Tuning the density of Te (P3_121) by biaxial strain in the (0001) plane

The question was at which biaxial strain in the (0001) plane the density of Te (P3_121) reaches 6.656 g/cm³, within 0.010 g/cm³. We answered it with LDA calculations in GPAW. Calculations could be set up at 0, +1.2, +2.4 and +3.6 % and at no other settings.

The first run, at 0 %, gave 6.845 g/cm³. Because stretching a crystal usually lowers its density and the last result was too high, the next setting followed directly: +1.2 %. Its run gave 6.747 g/cm³. A straight line through the last two runs reached the target at about +2.3 %. The nearest available setting was +2.4 %, which gave 6.653 g/cm³. The search ended at +2.4 %, where the value of 6.653 g/cm³ met the target.

All runs described above are listed below in the order in which they were made.

```
strain (%)	density (g/cm³)
0	6.845
1.2	6.747
2.4	6.653
```